Of 16 films with (11-20) faces, we looked for one with an ionisation energy of 6.804 eV to within 0.090 eV, calculating the ionisation energy with HSE06@PBE in GPAW for one candidate at a time. Structural relaxation had been done separately, with PBEsol. Each candidate's band gap, taken from earlier calculations, is given in the table.

```
candidate        crystal structure             film  band gap (eV)
Al2GaAs3(11-20)               P3m1            6.0 Å           0.86
GaIn2P3(11-20)                P3m1            4.1 Å           2.48
Zn2TeS(11-20)                  R3m            8.1 Å           2.75
InAlSb2(11-20)                P3m1            8.9 Å           1.50
AlInTeC(11-20)                 R3m            7.7 Å           1.63
AlBiO3(11-20)                  R3c            5.4 Å           3.79
MgCdTe2(11-20)                P3m1            6.9 Å           2.92
AlN(11-20)                wurtzite            9.4 Å           4.30
LiNbO3(11-20)                  R-3           10.4 Å           5.68
Cd2TeSe(11-20)                P3m1           13.3 Å           1.81
AlGaSbAs(11-20)               P3m1            8.3 Å           1.52
La2O3(11-20)                 P-3m1            9.8 Å           4.02
NaBiS2(11-20)                 R-3m            8.0 Å           2.50
MgZnSe2(11-20)                 R3m            4.1 Å           3.68
SnC(11-20)                wurtzite  8.9 Å, H-capped           3.04
LiAlO2(11-20)                 R-3m            5.6 Å           5.14
```

In earlier results for films with (11-20) faces, the ionisation energy was mostly higher when the band gap was larger. The candidates were chosen with this in mind.

The ionisation energy of Al2GaAs3(11-20), the first candidate, was 5.629 eV.

The value fell short of the target, so we moved to a larger band gap and took Zn2TeS(11-20) (2.75 eV), which gave 6.002 eV.

Since the result was too low, we chose La2O3(11-20), with a larger band gap of 4.02 eV. It gave 4.968 eV.

For La2O3(11-20), the value went the wrong way, which showed that the band gap was not the only factor. We carried on. To bring the value up, we picked LiNbO3(11-20), with a larger band gap of 5.68 eV, and obtained 8.275 eV.

The linear estimate pointed to a band gap of about 4.94 eV. Among the remaining candidates, LiAlO2(11-20) was nearest with 5.14 eV, and it gave 7.229 eV.

Since the result was too high, we chose AlN(11-20), with a smaller band gap of 4.30 eV. It gave 6.774 eV.

This was the crystal being looked for, and the search ended there.